A worked search: band gap across crystals of space group Pm

The task is to find which of 15 crystals of space group Pm has a band gap of 3.40 eV, within 0.08 eV. We shall calculate the band gap with PBE0 in VASP, taking one candidate after another. A separate method, r2SCAN, was used to relax the crystal structures before these calculations were run. The mean atomic mass is already known for all the candidates. It is listed below.

| candidate | mean atomic mass (u) |
|---|---|
| Al3GaSb3P | 68 |
| Al3P2N | 26 |
| SiGe5P8 | 46 |
| Mg2BeCd2HgS6 | 56 |
| Mg3Zn2CdO6 | 34 |
| Ag6AsPS8 | 63 |
| NaAuH2S2 | 48 |
| NaAgH2S2 | 33 |
| Zn3Cd3Te4S2 | 92 |
| Al3GaPN3 | 28 |
| AlIn5As5P | 84 |
| Al2GaInP4 | 45 |
| Al3GaSbAs2P | 57 |
| NaCuH2S2 | 25 |
| Cd3HgSe4 | 107 |

In earlier results for crystals of space group Pm, the mean atomic mass and the band gap mostly move in opposite directions, with a higher mean atomic mass going with a smaller band gap. This tells us which candidate to pick. First, Al2GaInP4: the calculation gives 2.99 eV. That is too low, so we pick a crystal with a lower mean atomic mass: Mg3Zn2CdO6, whose mean atomic mass is 34 u. It gives 3.46 eV. That is close enough to the target of 3.40 eV, so the search ends with this crystal.